**Setting the pressure to hit a target volume per atom for LaYGa4Pt4 (P4mm)**

To find the pressure that gives LaYGa4Pt4 (P4mm) a volume per atom of 17.86 Å³ (within 0.09 Å³), I ran the unnamed code with r2SCAN at several settings. Keep in mind that the settings are limited to 0, 4, 8, 12 and 16 GPa.

I started at 0 GPa. That gave 18.85 Å³. The value so far is too high. We know that pressure lowers the volume per atom. So I tried 4 GPa next. It gives 18.32 Å³. A straight line through the last two runs reaches the target at about 7.5 GPa. The nearest available setting is 8 GPa. It gave 17.87 Å³. This lies within the tolerance of the target. The search took three runs.